## Searching over pressure for a target mean nearest-neighbour distance in Ir (fcc)

For Ir (fcc), we look for the pressure that gives a mean nearest-neighbour distance of 2.710 Å (within 0.001 Å). Calculations with r2SCAN in GPAW 26.7.0 will tell us. Keep in mind that we cannot pick any setting we like. Runs exist for 0, 4, 8 and 12 GPa and nothing else.

Run one, at 0 GPa, gives 2.720 Å. We are too high at the moment. Recall that pressure usually brings the atoms closer together. This points us to 4 GPa, which gives 2.710 Å. That meets the tolerance. No further runs are needed.